One candidate at a time, the volume per atom of 9 crystals of the CsCl type is calculated with RPBE in the unnamed plane-wave code until one lies within 0.60 Å³ of 18.58 Å³. The following table gives the mean atomic mass of each candidate, which is already known.

| candidate | mean atomic mass (u) |
|---|---|
| PbSe | 143.1 |
| AlNi | 42.8 |
| TiNi | 53.3 |
| HfPd | 142.5 |
| BeNi | 33.9 |
| AlFe | 41.4 |
| LiAg | 57.4 |
| TiCo | 53.4 |
| YHg | 144.7 |

The choice draws on earlier results for crystals of the CsCl type: those with a higher mean atomic mass mostly show a larger volume per atom.

The first candidate is AlFe, with a volume per atom of 12.09 Å³.

Too low. Next comes LiAg, whose mean atomic mass is higher, at 57.4 u, and its result is 16.96 Å³.

Since the result is below the target, the next candidate has a higher mean atomic mass. The choice is HfPd (142.5 u), which gives 18.93 Å³.

That value lies close enough to 18.58 Å³, and this crystal ends the search after three runs.